## Picking out one of the crystals that contain lead by its minimum direct gap

Among 10 crystals that contain lead, I looked for one with a minimum direct gap of 3.596 eV (within 0.100 eV), calculating the candidates one after another with B3LYP in VASP 6.6.1. The geometries used here come from an earlier relaxation with r2SCAN. Each candidate comes with a known mean atomic mass, listed here.

```
candidate                  mean atomic mass (u)
SrTi2PbO6 (P4/mmm)                           49
PbS (rock salt)                             120
CdPbTe2 (Pmc2_1)                            144
Pb3Te2S (I4/mmm)                            151
LaTiAlPbO6 (F-43m)                           52
GaPbBO4 (Pnma)                               50
SnPbO3 (cubic perovskite)                    75
TiPbSO2 (P4/mmm)                             64
CdPbTe2 (P3m1)                              144
SrHf2PbO6 (P4/mmm)                           75
```

For crystals that contain lead, earlier results show that the minimum direct gap is mostly smaller where the mean atomic mass is higher, so the search follows that trend.

The first candidate is TiPbSO2, and its minimum direct gap comes out at 1.252 eV.

That is too low, so the next candidate should have a mean atomic mass that is lower: GaPbBO4, with 50 u. It gives 4.945 eV.

Following a linear estimate based on the last two results, a mean atomic mass near 55 u should hit the target. Among the candidates left, LaTiAlPbO6 (52 u) is nearest and gives 4.441 eV.

Unfortunately this one ends without a hit. Every result so far, read together with the rule that steered the search, points to a mean atomic mass between 52 u and 64 u, and none of the candidates we haven't tried yet lies in that range. For the record, LaTiAlPbO6 came closest to 3.596 eV with 4.441 eV.